Choosing the biaxial strain in the (010) plane to tune the volume per atom of ZrHfO4 (P2_1/m)

At which biaxial strain in the (010) plane does the volume per atom of ZrHfO4 (P2_1/m) reach 11.18 Å³, within 0.01 Å³? Calculations with PBE in VASP 6.6.1 answer this. Runs are available only at -1.5, -1, -0.5 and 0 %.

The first run, at -1 %, gives 11.25 Å³.

So far the result is too high, and stretching a crystal usually gives it more volume. The search therefore moves to -1.5 %, with 11.18 Å³. That is within tolerance, so no further run is needed. The search took two runs.